Goal: find the strain along a shortest lattice vector under uniaxial stress at which the mean nearest-neighbour distance of Pt2SnTe3SeS2 (single layer) reaches 2.522 Å, within 0.001 Å. Calculations with r2SCAN in VASP answer this. We can run at -2.4, -1.2, 0, +1.2 and +2.4 %, nothing in between.

First run at 0 % gives 2.529 Å. Stretching a crystal usually moves its atoms apart. With the current value too high, that points to -1.2 %, which gives 2.525 Å.

A straight line through the last two runs reaches the target at about -2.1 %. The nearest available setting is -2.4 %, which gives 2.522 Å. Target reached within the tolerance after three runs, so no further runs are needed.